Using PBEsol in GPAW, the biaxial strain in the (001) plane is varied until the volume per atom of Ba2YInSe5 (Cmc2_1) lies within 0.070 Å³ of 29.873 Å³. Only the settings 0, +1.5, +3 and +4.5 % were available for the runs.

At 0 %, the first run yields 29.009 Å³. So far the result is too low, and because stretching a crystal usually gives it more volume, the search moves to +3 %. There the calculation gives 29.913 Å³. Here the target of 29.873 Å³ is met within the tolerance, after two runs in total. Between the runs, an interpolation places the setting for exactly 29.873 Å³ near +2.87 %.